## Finding the strain along a shortest lattice vector under uniaxial stress at which Ba3SnO4 (single layer) reaches a wanted band gap

At which strain along a shortest lattice vector under uniaxial stress does the band gap of Ba3SnO4 (single layer) reach 0.56 eV, within 0.01 eV? We answer this with LAK calculations in VASP 6.6.1. We used structures previously relaxed at the PBEsol level. Runs can be performed at -1, 0, +1 and +2 %, but not at any intermediate setting.

At −1 %, the first result is 0.34 eV. Starting from an extreme setting, the first result came out too low. This leaves the settings on one side only, and the next run, with +1 %, yields 0.48 eV.

By a linear estimate the target lies near +2.1 %. The nearest setting we can use is +2 %, which gives 0.56 eV. The result falls within the tolerance, and no further runs are needed.